### A screen of crystals that contain zinc for a target shear modulus

Our target is a shear modulus of 20 GPa, within 1 GPa, among 13 crystals that contain zinc. Candidates are calculated one at a time with PBE+D3(BJ) in the unnamed code. The mean nearest-neighbour distance of each candidate is known from earlier calculations and is listed below.

| candidate | structure | mean nearest-neighbour distance (Å) |
|---|---|---|
| Zn2BrCl3 | P3m1 | 2.501 |
| ZnSe | P4/nmm | 2.516 |
| ZnSiN2 | R3m | 1.779 |
| ZnSn2O3 | P2_1/m | 2.082 |
| ZnCd3Br2Cl6 | P3m1 | 2.638 |
| ZnSnO2 | Pm | 2.041 |
| ZnSnF6 | Pm | 1.950 |
| ZnCd3Se4 | I-42m | 2.621 |
| ZnSnSe2 | R3m | 2.561 |
| ZnPbI4 | R-3m | 3.049 |
| ZnCl2 | R-3m | 2.469 |
| ZnSn3O4 | Pmm2 | 2.121 |
| Mg2ZnCdCl8 | P-1 | 2.506 |

In earlier results for crystals that contain zinc, candidates with a larger mean nearest-neighbour distance mostly had a lower shear modulus, so we let the mean nearest-neighbour distance steer the search.

We begin with ZnSnSe2, whose shear modulus comes out at 15 GPa. This is too low, so we turn to a crystal with a smaller mean nearest-neighbour distance: Zn2BrCl3, whose mean nearest-neighbour distance is 2.501 Å. It gives 11 GPa. Zn2BrCl3 does not follow the rule of thumb: its result lies further from the target, so the mean nearest-neighbour distance is not the whole story. The search continues. To bring the result up, we pick a crystal with a smaller mean nearest-neighbour distance, namely ZnCl2 (2.469 Å), and obtain 12 GPa. The value lies below the target, so we move to ZnSn3O4, whose smaller mean nearest-neighbour distance of 2.121 Å should help. It gives 19 GPa. This is within the tolerance of the target value, so this crystal is the one we were looking for, found after four runs.